**Biaxial strain in the (0001) plane needed to reach a target minimum direct gap for Si3SnC4 (P3m1)**

Sought here is the biaxial strain in the (0001) plane that gives Si3SnC4 (P3m1) a minimum direct gap of 2.695 eV within 0.004 eV. The values come from LDA in GPAW 26.7.0. Sampling is restricted to 0, +0.75, +1.5 and +2.25 %, with nothing in between.

A first calculation at 0 % returns 2.627 eV.

Starting from an extreme setting gave a value that was too low. That leaves settings on one side only, and +1.5 % comes next, with a result of 2.697 eV. The target of 2.695 eV is met within the tolerance, and the search is complete after two runs.